We search 12 crystals that contain tantalum for a mean nearest-neighbour distance of 2.46 Å. The tolerance is 0.03 Å. Candidates are calculated one at a time with PBEsol in VASP.

The candidates and their known mean atomic mass:

| candidate | structure | mean atomic mass (u) |
|---|---|---|
| TaBiSb2O10 | Amm2 | 56.67 |
| NaTa3O8 | Pmmn | 57.82 |
| TiTaCo6 | P-6m2 | 72.80 |
| Ta3Si2Ge4 | C2 | 98.84 |
| TaVO5 | P-1 | 44.56 |
| Ta2NbWO6 | Cm | 73.46 |
| ZrTaNbGa9 | Cm | 82.72 |
| TaCo2Ru2Mo | Imm2 | 99.48 |
| TiTaC2 | P6_3mc | 63.21 |
| TaCo4Mo | P-6m2 | 85.44 |
| TaCuO3 | Cmcm | 58.50 |
| TiTaCoRu | Pmmm | 97.20 |

We know something from earlier results. In crystals that contain tantalum, the mean nearest-neighbour distance is mostly larger when the mean atomic mass is higher. The search uses this. First candidate: TiTaC2, with a mean nearest-neighbour distance of 2.07 Å. We are below the target. We pick a crystal with a higher mean atomic mass. That is TaCo4Mo, with 85.44 u, and it gives 2.44 Å. This crystal is the one sought. The search took two runs.